To see at which biaxial strain in the (001) plane Fe3Pd3Pt2 (P-4m2) attains a density of 12.24 g/cm³, within 0.02 g/cm³, we run a sequence of calculations with MACE-MPA-0 in MACE. It is worth stating the constraint explicitly: the only settings available for runs are 0, +1.5, +3 and +4.5 %.

Starting at 0 %, we find 12.61 g/cm³.

The value so far is too high. Since stretching a crystal usually lowers its density, the next setting should lie on the side this indicates, and so we take +3 %, which gives 12.34 g/cm³.

A linear estimate from the last two runs puts the target at roughly +4.1 %. The nearest setting is +4.5 %, which gives 12.24 g/cm³.

With this the target of 12.24 g/cm³ is reached within the tolerance, and the search ends after three runs.